## Fermi velocity of P (R-3m) as a function of biaxial strain in the (0001) plane

We determine, with LDA calculations in PySCF 2.15.1, the biaxial strain in the (0001) plane that brings the Fermi velocity of P (R-3m) to 7.2 ×10⁵ m/s within 0.1 ×10⁵ m/s. The geometries were taken from an earlier relaxation with r2SCAN+D3(BJ). Calculations are available only at -3, -2, -1 and 0 %.

We start at -1 %, which gives 6.8 ×10⁵ m/s. Being below the target, this result alone does not show which way to move. A run at 0 % gives 6.7 ×10⁵ m/s. The change took the value away from the target, so -2 % is tried next, with 7.2 ×10⁵ m/s. This meets the target of 7.2 ×10⁵ m/s within the tolerance, and no further runs are needed.